### The pressure at which TiH2 (fluorite) attains a given product of resistivity and mean free path

For TiH2 (fluorite), the aim is a product of resistivity and mean free path of 10.51 ×10⁻¹⁶ Ω m², within 0.01 ×10⁻¹⁶ Ω m², by adjusting the pressure. Each run is calculated with PBEsol in the unnamed code. No settings other than 0, 2, 4 and 6 GPa were accessible to the calculations.

A first calculation at 0 GPa gives 10.69 ×10⁻¹⁶ Ω m². The first run, at the extreme end of the available settings, gives a value above the target, so only the settings on one side remain. The next is 2 GPa, which gives 10.61 ×10⁻¹⁶ Ω m². A linear estimate from the last two runs puts the target near 4.5 GPa. The closest setting available is 4 GPa, which gives 10.51 ×10⁻¹⁶ Ω m². This lies within the tolerance, and the search ends after three runs.